**Finding a wanted volume per atom among crystals of three elements**

We search 9 crystals of three elements for a volume per atom of 18.0 Å³, within 0.8 Å³. Each candidate is calculated in turn with PBE in VASP.

For each candidate, the mean atomic mass is known in advance. The values are:

| candidate | structure | mean atomic mass (u) |
|---|---|---|
| Mg3ZnO4 | Cmmm | 25.3 |
| ZnCd2Se3 | I-4m2 | 87.9 |
| MgZnTe2 | P-4m2 | 86.2 |
| MgTiN | P-6m2 | 28.7 |
| Mg3CdTe4 | P-4m2 | 87.0 |
| Zn2NF | P-6m2 | 40.9 |
| MnSi4C | P4/mmm | 29.9 |
| Sc2GaAs3 | R-3m | 64.1 |
| Sc2GaP3 | P-6m2 | 42.1 |

The choice is guided by earlier results for crystals of three elements. In these, the volume per atom is mostly larger where the mean atomic mass is higher. The first candidate is Sc2GaAs3. Its volume per atom comes out at 20.7 Å³. The result exceeds the target. We move to Sc2GaP3, with a lower mean atomic mass of 42.1 u, and get 17.7 Å³. This crystal matches the target. No further candidates are needed.